Goal: among 15 crystals that contain aluminium, one with a band gap of 0.83 eV, within 0.20 eV. Candidates run one by one with PBEsol+D3 in GPAW 26.7.0. The input structures are PBE+D3(BJ) relaxed structures.

Mean atomic mass is known for all candidates and listed here:

```
candidate         mean atomic mass (u)
Al4PN3 (P-6m2)                      23
AlPN2 (P-6m2)                       21
Al2SeS (P3m1)                       41
AlHO2 (Pmn2_1)                      15
AlHO2 (Pmmn)                        15
AlBN2 (P-3m1)                       16
Al2SeS (P-6m2)                      41
Al4Se3S (P3m1)                      47
AlB3P2N2 (Cm)                       19
AlHO2 (Pnma)                        15
Al4Te2SeS (P3m1)                    59
AlHO2 (Pnnm)                        15
Al8Se5S3 (P3m1)                     44
Al4As2PN (Pmm2)                     38
AlBAs2 (P-6m2)                      47
```

For crystals that contain aluminium, earlier results link a higher mean atomic mass mostly to a smaller band gap, which guides the next choice. First candidate: AlHO2 (Pnma), band gap 5.70 eV. This is too high, so a crystal with a higher mean atomic mass is taken next: Al4Se3S, whose mean atomic mass is 47 u. It gives 1.14 eV. To bring the result down, Al4Te2SeS was tried, having a higher mean atomic mass of 59 u. It gives 0.80 eV. This is the crystal sought, found after three runs.